At what biaxial strain in the (0001) plane is the minimum direct gap of Mo2Te3Se (P3m1) equal to 0.883 eV, within 0.010 eV? We settle this with PBE calculations in PySCF 2.15.1. For the structures, we relied on a prior relaxation with PBE+D3(BJ). Calculations can be done at -1.5, -0.75, 0, +0.75 and +1.5 % and at no other settings.

The first run, at -0.75 %, gives 0.976 eV. That is too high, and one run cannot tell us which way to go, so we try -1.5 % next. It gives 1.017 eV. Going by a straight line through the two latest runs, the target sits at about +0.95 %. We run at +0.75 % and obtain 0.842 eV. From a linear estimate, the target should lie near +0.22 %. The closest setting available is 0 %, giving 0.908 eV. The target of 0.883 eV lies between the results for 0 % and +0.75 %, but neither is within the tolerance. The closest is 0 %, with 0.908 eV. A straight line between the two results would reach the target at about +0.28 %.